A density of 12.553 g/cm³, within 0.200 g/cm³, is sought among 14 crystals of space group R-3m. The density of each candidate is obtained separately from a SevenNet-0 calculation in SevenNet 0.13.0. The following table lists the candidates with the mean atomic mass of each, taken as known.

| candidate | mean atomic mass (u) |
|---|---|
| TiTaW2Mo4 | 122.5 |
| Na2Sn2O3 | 47.3 |
| KYS2 | 48.0 |
| YZrS2 | 61.1 |
| ZnBeS2 | 34.6 |
| NiRuGe4 | 75.0 |
| Zr3HfO8 | 48.3 |
| VMoN2 | 43.7 |
| TlBiS2 | 119.4 |
| TiAl4 | 31.2 |
| CdZnS2 | 60.5 |
| Co3Sn2S2 | 68.3 |
| NaYF4 | 31.3 |
| GaAlN2 | 31.2 |

Within crystals of space group R-3m, previous results suggest that a higher mean atomic mass usually comes with a higher density, so the mean atomic mass serves as a guide. Starting with Zr3HfO8, the calculation gives 7.133 g/cm³. That is too low, so a crystal with a higher mean atomic mass is chosen next: TlBiS2, whose mean atomic mass is 119.4 u. It gives 7.086 g/cm³. Contrary to the rule of thumb, TlBiS2 took the result further from the target, which shows that the mean atomic mass does not decide the matter alone. The search goes on. To bring the result up, a crystal with a higher mean atomic mass is needed, and TiTaW2Mo4, with a mean atomic mass of 122.5 u, gives 12.553 g/cm³. The result lies within the allowed deviation from the target, and this crystal ends the search.